Among 12 crystals that contain selenium, one is sought whose band gap equals 1.070 eV to within 0.040 eV. Calculations with r2SCAN+D4 in VASP 6.6.1 are made for a single candidate at a time. Structural relaxation was carried out separately, with PBE+D3(BJ), before the present calculations were run. Each candidate's mean atomic mass is known beforehand and is given in the table below.

```
candidate,structure,mean atomic mass (u)
AlInSe3,Cm,75.74
InSbTe2Se,R3m,114.15
In2SeS,P-3m1,85.17
Al2SeS,P-3m1,41.25
GaIn3Se3S,Cm,85.39
Bi4Se5S,C2/m,126.28
Sb4Se3S3,Pmn2_1,82.01
InBi3Se3S3,R3m,107.49
InBiTeSe2,R3m,121.87
GaIn3Te2Se2,P3m1,103.42
Bi4Te5Se,P2/m,155.29
Bi3Te2Se,P3m1,160.19
```

Previous results show a tendency, within crystals that contain selenium, for a higher mean atomic mass to go with a smaller band gap. This informs the order in which candidates are examined.

1. The first candidate is Al2SeS, whose band gap comes out at 1.529 eV.
2. With the value above the target, a candidate with a higher mean atomic mass is needed, and Sb4Se3S3 (82.01 u) gives 1.081 eV.

This meets the target of 1.070 eV to within tolerance, and the search among the crystals ends.